A search was made for the pressure that brought the mean nearest-neighbour distance of InAgAu2Sn (P3m1) to 2.7633 Å, within 0.0040 Å, using calculations with PBE in GPAW 26.7.0. No settings other than 0, 2, 4 and 6 GPa could be used for the runs.

A first calculation was carried out at 0 GPa and gave 2.8134 Å. The current value was too high, and because pressure usually brings the atoms closer together, the search turned to the side this implied. At 2 GPa the result was 2.7853 Å.

Drawing a straight line through the two most recent results gave an estimate of about 3.6 GPa. At 4 GPa, the nearest setting available, the value was 2.7628 Å. This value satisfied the tolerance set for the target, and the search finished after three runs in total.